## Matching a prescribed electron affinity within a set of films that contain tellurium

Among 11 films that contain tellurium, we search for one with an electron affinity of 3.0 eV within 0.1 eV. Candidates are computed one by one using HSE06@PBE in GPAW. Prior to these calculations, the geometries were relaxed using PBEsol. For each candidate, the band gap from earlier calculations is shown below.

\begin{tabular}{lrrr}
\hline
candidate & crystal structure & film & band gap (eV) \\
\hline
GeSnTe2(010) & Cm & 4.3 Å & 1.001 \\
BiSbTe2Se(010) & Cm & 4.2 Å & 1.786 \\
Sn3Te2Se(10-10) & P-3m1 & 15.1 Å & 0.273 \\
IrSbTe(010) & Pca2\_1 & 12.8 Å & 0.906 \\
RbAuTe(001) & Pmma & 14.4 Å & 1.458 \\
Ge4SnTe3Se2(010) & Cm & 8.2 Å & 0.987 \\
Li2Te(111) & antifluorite & 14.9 Å & 3.366 \\
SnPbTeSe(11-20) & R3m & 8.7 Å & 1.170 \\
Hg5Te3Se2(110) & – & 12 Å, Se at the surface & 0.717 \\
ZnCdTe2(11-20) & R3m & 6.6 Å & 2.249 \\
LiBiTeSe(100) & Pmn2\_1 & 6.7 Å & 1.074 \\
\hline
\end{tabular}

Within films that contain tellurium, previous results link a larger band gap mostly to a smaller electron affinity. The next candidate is chosen with this in mind. First in line is LiBiTeSe(100), with an electron affinity of 4.1 eV. Next is ZnCdTe2(11-20), whose band gap of 2.249 eV is larger. Its result is 3.4 eV. A larger band gap is needed, and Li2Te(111) (3.366 eV) is calculated next, returning 1.5 eV. The search concluded without a match. Based on the results obtained and the rule guiding the selection, the desired crystal should have a band gap between 2.249 eV and 3.366 eV, yet none of the remaining untried candidates falls within this range. The closest computed value, 3.4 eV, was found for ZnCdTe2(11-20).